The aim here is a density of 6.496 g/cm³ for GaInO3 (Cm), to within 0.009 g/cm³, by adjusting the strain along [010] under uniaxial stress. Each trial is a calculation with PBEsol in VASP 6.6.1. The calculations can only be carried out at a fixed set of settings, namely -3, -1.5, 0, +1.5 and +3 %.

At 0 %, the starting point, the result is 6.446 g/cm³. It is known that stretching a crystal usually lowers its density. Because the result obtained so far is too low, the next run uses -3 %, and it yields 6.539 g/cm³. A straight line through the last two runs reaches the target at about -1.6 %. The nearest available setting is -1.5 %, which gives 6.492 g/cm³. This is close enough to the target of 6.496 g/cm³, so the search stops after three runs.